Searching over share of Mg replaced by Cd for a target lattice parameter b in Mg3Zn5O8 (Pm)

At which share of Mg replaced by Cd does the lattice parameter b of Mg3Zn5O8 (Pm) come to 3.26 Å, within 0.01 Å? I answered this with PBEsol calculations in VASP. The settings are limited to 0, 33.3, 66.7 and 100 %, so any run has to use one of them.

I started at 100 %, which gave 3.32 Å.

Starting from the extreme setting gave a result above the target, so there was only one direction left to go. I moved to 33.3 %, and the result was 3.26 Å.

Since this lies within the tolerance, no further runs were needed. The search took two runs in total.